At which strain along [1-100] under uniaxial stress does the density of states near the Fermi level of Ti3Co3Si2Ge (P-6) come to 0.71 states/eV per atom, within 0.01 states/eV per atom? I answered this with LDA calculations in VASP. The available settings are -2.4, -1.2, 0, +1.2 and +2.4 %. No runs are possible between or beyond these values.

I began with a run at +2.4 % and got 0.87 states/eV per atom. The first run, made at the limit of the available settings, produced a value that was too high. All remaining candidates therefore lay on one side of it, and of these I took +1.2 %, which gave 0.82 states/eV per atom. Drawing a straight line through the last two results, I expected the target near −1.4 %. The closest setting I could use was −1.2 %, which gave 0.74 states/eV per atom. Following a straight line through the last two runs leads to about −2.1 %. The nearest available setting, −2.4 %, gave 0.71 states/eV per atom. Since this lies within the tolerance, no further runs were needed. The search took four runs in total.